Among 9 crystals that contain cobalt, we look for a transverse speed of sound of 3.322 km/s, within 0.070 km/s, and run PET-OMat-S in UPET on one candidate at a time. From earlier calculations, the volume per atom of each candidate is known:

```
candidate   structure  volume per atom (Å³)
Ti2CoRuSi8       P2/m                15.225
TiAlCoPt         P4mm                14.129
Al3Co2Ir       P4/mmm                12.348
TiCo        CsCl type                13.262
Fe5Co3Ni2      P4/mmm                11.438
CoAu4            I4/m                16.792
MnFe2Co         P-6m2                10.253
K2CoAgF6        Fm-3m                15.377
FeCo4Ni4       I4/mmm                10.885
```

Earlier work on crystals that contain cobalt shows the transverse speed of sound mostly falling as the volume per atom rises, so candidates with a larger volume per atom are expected to have a lower transverse speed of sound. We begin with K2CoAgF6, which gives 1.915 km/s. Too low. The next candidate, Al3Co2Ir, has a smaller volume per atom (12.348 Å³) and yields 3.531 km/s. A linear estimate from the last two results suggests a volume per atom of about 12.740 Å³. Among those left, TiCo is nearest, at 13.262 Å³. Its result is 3.046 km/s. After three runs, the search ends without a match. The results so far and the search rule place the volume per atom of the wanted crystal between 12.348 Å³ and 13.262 Å³, yet none of the untried candidates falls in that range. The closest result belongs to Al3Co2Ir, at 3.531 km/s.